# Tuning the density of TaMoS4 (P-6m2) by biaxial strain in the (0001) plane

We search for the biaxial strain in the (0001) plane that brings the density of TaMoS4 (P-6m2) to 5.89 g/cm³ within 0.02 g/cm³, using PBE+D3(BJ) in VASP. Runs are available at -1.5, 0, +1.5 and +3 % and at no other setting.

The first run, at 0 %, gives 6.22 g/cm³.

With the value too high, the study turns to the side that the physics favours, because stretching a crystal usually lowers its density. It runs +3 % and obtains 5.90 g/cm³. The value is close enough to the target, so the search concludes after two runs.